## Finding the strain along [010] under uniaxial stress that gives PdPtSi2 (Pmn2_1) a chosen transverse strain

The goal is the strain along [010] under uniaxial stress at which PdPtSi2 (Pmn2_1) has a transverse strain of 0.484 %, to within 0.100 %. Each run uses PET-MAD-S 1.6 in UPET. The choice of setting is limited to -3, -1.5, +1.5 and +3 %.

We start at −3 % and get 1.040 %. So far the result is too high. We know that a crystal that is stretched in one direction usually shrinks across it. That points to −1.5 %, which gives 0.525 %. Close enough to the target of 0.484 %. The search ends after two runs.